Screening crystals that contain iridium by net spin moment per atom

Which of 13 crystals that contain iridium reaches a net spin moment per atom of 0.16 μB, within 0.04 μB? We answer by computing candidates in turn with PBEsol in Quantum ESPRESSO 7.5. The table gives the density of states near the Fermi level of the candidates, taken from earlier calculations.

```
candidate           DOS within 0.2 eV of the Fermi level (states/eV per atom)
Ti4FeCoIr2 (R-3m)                                                        0.67
CaIrO3 (Cmcm)                                                            0.57
NbCo2Ir (Heusler)                                                        1.99
Al5Cu2IrRu (Pmm2)                                                        0.66
CoIr5Si2Ge (Pm)                                                          0.78
Fe2NiIr (P2/m)                                                           1.17
Al5CoCuPt2Ir (Pm)                                                        0.34
Al3CoIr4 (P3m1)                                                          0.63
Ti4FeNiIr2 (R-3m)                                                        0.82
Ti4FeCuIr2 (R-3m)                                                        0.77
LiIrF6 (R-3)                                                             0.80
Ni2Cu2Ir (I4/mmm)                                                        1.41
Fe2CoPt2Ir3 (Pmm2)                                                       1.01
```

Among crystals that contain iridium, those with a higher density of states near the Fermi level mostly have a larger net spin moment per atom, according to earlier results. The search uses this trend. The first candidate is LiIrF6. Its net spin moment per atom comes out as 0.25 μB. This exceeds the target. The next candidate has a lower density of states near the Fermi level. We choose Ti4FeCoIr2, with 0.67 states/eV per atom, which yields 0.28 μB. The result for Ti4FeCoIr2 moved away from the target, against the rule of thumb. The density of states near the Fermi level is therefore not the only factor. The search continues. Since the value is above the target, we try CaIrO3, with a lower density of states near the Fermi level of 0.57 states/eV per atom. This gives 0.11 μB. Fitting a straight line to the last two results gives a density of states near the Fermi level of about 0.60 states/eV per atom. Of the candidates left, Al3CoIr4 lies closest with 0.63 states/eV per atom. The calculation returns 0.13 μB. This lies within the tolerance, so this crystal is the one looked for.